This report tracks a search for the strain along [0001] under uniaxial stress that brings the uniaxial stress of Sn3N4 (P6_3/m) to 1.2 GPa within 0.3 GPa, using SevenNet-l3i5+D3(BJ) in SevenNet 0.13.0. Only the settings -1.5, -0.75, +0.75 and +1.5 % are available for runs.

Run 1 at −0.75 % gives −1.5 GPa. So far the result is too low, and more stretching needs more tensile stress. The search therefore moves to +0.75 %, giving 1.4 GPa. This is close enough to the target, and the search ends after two runs.